Which of these 11 crystals that contain gallium reaches a density of 4.913 g/cm³, within 0.200 g/cm³? Candidates are calculated singly with PET-OMat-S in UPET. The mean atomic mass of each candidate is already known:

```json
[
  {"candidate": "Li2AlGa2Ge", "structure": "P1", "mean atomic mass (u)": 42},
  {"candidate": "TaGaPt", "structure": "half-Heusler", "mean atomic mass (u)": 149},
  {"candidate": "AlGa3As2P2", "structure": "Pm", "mean atomic mass (u)": 56},
  {"candidate": "YGa9In2N12", "structure": "P1", "mean atomic mass (u)": 46},
  {"candidate": "Zr3Ta3Ga4", "structure": "Amm2", "mean atomic mass (u)": 110},
  {"candidate": "Ga2RhRu", "structure": "P4/mmm", "mean atomic mass (u)": 86},
  {"candidate": "LaGaSb2", "structure": "C222_1", "mean atomic mass (u)": 113},
  {"candidate": "GaGeSbSe4", "structure": "I-4m2", "mean atomic mass (u)": 83},
  {"candidate": "ScGa2N3", "structure": "P6_3mc", "mean atomic mass (u)": 38},
  {"candidate": "AlGa5Sb6", "structure": "P3m1", "mean atomic mass (u)": 92},
  {"candidate": "LuGa2Ni2", "structure": "I4/mmm", "mean atomic mass (u)": 86}
]
```

Guide: in earlier results for crystals that contain gallium, the density is mostly higher where the mean atomic mass is higher. The search begins with Li2AlGa2Ge, giving 3.922 g/cm³. Since the value is too low, AlGa3As2P2 follows, its mean atomic mass being higher at 56 u. It yields 4.183 g/cm³. Linear estimate from the last two results: a mean atomic mass of about 95 u. The closest remaining candidate is AlGa5Sb6, at 92 u. It gives 5.090 g/cm³. This crystal meets the tolerance and ends the search.